# Matching a wanted minimum direct gap within a set of crystals that contain lead

Among 12 crystals that contain lead, a crystal with a minimum direct gap of 3.3 eV, within 0.2 eV, is sought. The candidates are calculated individually with PBE0@PBE in GPAW. Prior to these calculations, all structures were relaxed using PBEsol. Known values of mean atomic mass for the candidates are listed in the following table.

| candidate | mean atomic mass (u) |
|---|---|
| NbAlPb2O6 (P4/mmm) | 63.03 |
| KCaNbPbO6 (F-43m) | 47.53 |
| ZrSnPb2O6 (Pm) | 72.03 |
| Pb5Te2Se3 (C2/m) | 152.81 |
| Pb3P2O8 (R-3m) | 62.43 |
| SnPb2TeSe2 (I4mm) | 136.44 |
| Mg7PbTe2Se6 (Amm2) | 69.15 |
| CsRbPbCl6 (F-43m) | 70.92 |
| PtPbF6 (R-3m) | 64.53 |
| Cs2SnPbBr6 (P4/m) | 107.12 |
| CdPbS2O6 (Pm) | 47.97 |
| ZnHgPbS3 (P3m1) | 94.89 |

For crystals that contain lead, previous results indicate that the minimum direct gap is mostly smaller where the mean atomic mass is higher. The choice of candidates is guided accordingly.

The first result, for KCaNbPbO6, is 4.3 eV.

Being too high, the last result points to a higher mean atomic mass. Mg7PbTe2Se6, with 69.15 u, is calculated next and gives 3.3 eV.

Mg7PbTe2Se6 meets the target with 3.3 eV, after two runs.